## Matching a target band gap within a set of crystals that contain hydrogen

We want to find, among 15 crystals that contain hydrogen, one with a band gap of 3.9 eV (within 0.2 eV). Each candidate is calculated in turn using LDA in VASP.

The table below lists the mean atomic mass of each candidate, which is known in advance.

\begin{tabular}{lr}
\hline
candidate & mean atomic mass (u) \\
\hline
H6C2SO (P2\_1/c) & 7.8 \\
H3C2ClF4 (P1) & 13.8 \\
CsH (CsCl type) & 67.0 \\
GeH (P-3m1) & 36.8 \\
H3CCl (P1) & 10.1 \\
SrHI (P4/nmm) & 71.8 \\
BH8C2N (P-1) & 4.7 \\
BH3 (P2\_1/c) & 3.5 \\
RbCaH3 (P4/mmm) & 25.7 \\
ZrH2 (rutile) & 31.1 \\
CsH (R-3m) & 67.0 \\
TiH2 (I4/mmm) & 16.6 \\
RbCaH3 (R-3m) & 25.7 \\
NaH (CsCl type) & 12.0 \\
NbH2 (fluorite) & 31.6 \\
\hline
\end{tabular}

Earlier results for crystals that contain hydrogen suggest that a higher mean atomic mass usually goes with a smaller band gap, and we use that to guide the choice.

Starting with NbH2, the calculated band gap is 0.0 eV.

Since the result is too low, I moved to a crystal with a lower mean atomic mass, namely BH3 (3.5 u), which gives 4.5 eV.

Fitting a straight line to the last two results suggests a mean atomic mass of about 7.2 u. Among the remaining candidates, H6C2SO (7.8 u) is nearest, and it gives 3.9 eV.

With this result the crystal counts as a match for 3.9 eV, and no further candidates need to be checked.